Find one of 16 crystals of space group P-3m1 whose volume per atom is 30.4 Å³, within 0.8 Å³. You compute the candidates one after another using PBE in the unnamed plane-wave code.

Here is the known mean atomic mass of each candidate.

```
candidate  mean atomic mass (u)
MgGe2N3                   35.26
MgZr2H6                   23.64
Au2I3                    154.93
Sb2Se3                    96.09
Li3ZrN2                   23.34
Ta5F2                    134.68
V2AlC                     35.22
CsSi3                     54.29
CaAl2Sb2                  67.51
Si3F2                     24.45
Zr2TiN3                   45.39
Si3Bi2Te3                110.63
Al3Co2Ni                  42.92
Pb3O2                    130.72
TaH4                      37.00
Mg5CdSe6                  58.98
```

We pick candidates with a simple rule that holds for crystals of space group P-3m1: a higher mean atomic mass usually comes with a larger volume per atom. You start with CsSi3, which gives 27.2 Å³. The value is too low. Next is CaAl2Sb2, whose mean atomic mass of 67.51 u is higher, and the result is 26.3 Å³. CaAl2Sb2 goes against the rule of thumb and takes the value further from the target. Clearly the mean atomic mass alone does not decide, and you carry on. Since the value falls short of the target, Sb2Se3 comes next, with a higher mean atomic mass of 96.09 u. It gives 30.3 Å³. That matches the target of 30.4 Å³, and the search ends after three runs.